Among 9 crystals of space group Cm, I want one whose mean nearest-neighbour distance is 1.94 Å, within 0.03 Å. I run MACE-MPA-0+D3(BJ) in MACE, one candidate after another. Known mean atomic mass for all candidates:

```
candidate	mean atomic mass (u)
GeSnBi4Te8	146.29
In3Sb3Te5SeS3	101.53
W4MoS10	76.79
Sc2TaNbO8	40.98
Zn4SeS3	54.58
AlGa3O6	33.21
Sn4SeS7	64.85
TaNb3N4O4	48.31
In2SeS	85.17
```

My choice follows earlier results for crystals of space group Cm, in which the mean nearest-neighbour distance is mostly larger where the mean atomic mass is higher. Starting with Zn4SeS3: 2.34 Å. The result is above the target, so the next pick has a lower mean atomic mass. That is AlGa3O6, with 33.21 u, and it gives 1.86 Å. Linear estimate: the target lies near a mean atomic mass of 36.77 u. The closest remaining candidate is Sc2TaNbO8 (40.98 u), which gives 1.95 Å. This crystal meets the target. Done after three runs.